## Adjustment of biaxial strain in the (10-10) plane to obtain a prescribed density of states near the Fermi level for Ni (hcp)

The biaxial strain in the (10-10) plane at which the density of states near the Fermi level of Ni (hcp) equals 1.552 states/eV per atom within 0.020 states/eV per atom is sought. Calculations are carried out with r2SCAN in VASP. The available settings are limited to -3, -2, -1 and 0 %, and no runs are possible at other values.

A first calculation at 0 % yields 1.521 states/eV per atom.

Because the first run was placed at the end of the available range and its value was too low, the search is restricted to the settings on one side. The next run uses -1 %, and 1.605 states/eV per atom is obtained.

Neither -1 % nor 0 % gives a result within the tolerance, although the target of 1.552 states/eV per atom lies between their results and no setting exists between them. The nearest result is 1.521 states/eV per atom, obtained for 0 %. By straight-line interpolation, the target would be reached at about -0.4 %.